At what biaxial strain in the (0001) plane does the mean nearest-neighbour distance of Ni4Si3Ge (R3) reach 2.381 Å, to within 0.001 Å? This question is addressed here by calculations with PET-OMat-S in UPET 0.3.1. The set of settings at which calculations were possible is limited to -1, -0.5, 0, +0.5 and +1 %.

The starting point is 0 %, for which the calculation returns 2.377 Å. Given that the present result is too low, and given that stretching a crystal usually moves its atoms apart, the appropriate next setting is +0.5 %. It gives 2.381 Å. This value meets the target of 2.381 Å within the tolerance, so no further runs are required.